Task: find the pressure at which the lattice parameter a of ScVGaAs (Pmn2_1) reaches 3.6231 Å, within 0.0050 Å. Calculations use PET-MAD-S 1.6 in UPET. We can run at 0, 4, 8, 12 and 16 GPa and at no other setting.

Start at 0 GPa. Result: 3.7080 Å. It is known that pressure usually shortens the lattice parameters. The value is too high, so 8 GPa is the next setting. It gives 3.6492 Å.

A straight line through the last two runs reaches the target at about 11.6 GPa. The nearest available setting is 12 GPa. It gives 3.6248 Å. The target was 3.6231 Å. This result is within the tolerance, so the search stops.